**Searching crystals of three elements for a chosen transverse speed of sound**

Among 13 crystals of three elements, find one with a transverse speed of sound of 2.484 km/s to within 0.200 km/s. Each candidate needs its own PET-OMat-S calculation in UPET.

The known values of mean atomic mass for the candidates are as follows.

```
candidate,mean atomic mass (u)
ScTiN2 (P4/mmm),30
Co2AuSn (P4/mmm),108
SiGe5N8 (F-43m),36
Hg5SeS4 (I-4m2),121
CoRu2Mo (P-6m2),89
Zr3CN2 (P-3m1),52
TmNiAs (half-Heusler),101
CoPtSi2 (Pmn2_1),78
KNiF3 (cubic perovskite),31
Al5Au4Sn3 (P-42m),107
Ta3NiSi4 (Pm),89
CuAuSn2 (Imm2),124
RbAlO2 (Fd-3m),36
```

For crystals of three elements, earlier results link mean atomic mass and transverse speed of sound. Where the mean atomic mass is higher, the transverse speed of sound is mostly lower. That steers the search.

ScTiN2 comes first. Its transverse speed of sound is 5.792 km/s. The result is above the target. We move to Hg5SeS4, with a higher mean atomic mass of 121 u. Its result is 1.512 km/s. The last two results, joined by a straight line, point to a mean atomic mass of roughly 100 u. Next: TmNiAs (101 u), result 2.641 km/s. That matches 2.484 km/s. The search ends after three runs.